The pressure at which Ta2NbW2C5 (R-3m) reaches a given lattice parameter a

Task: find the pressure at which Ta2NbW2C5 (R-3m) has a lattice parameter a of 3.084 Å, within 0.001 Å. The runs use PBEsol in Quantum ESPRESSO 7.5. The choice of setting is limited to 0, 2.5, 5, 7.5 and 10 GPa.

At 5 GPa, the first run gives 3.098 Å. So far the value is too high. Since pressure usually shortens the lattice parameters, we move to 10 GPa. The result is 3.084 Å. This is within the tolerance. The search ends.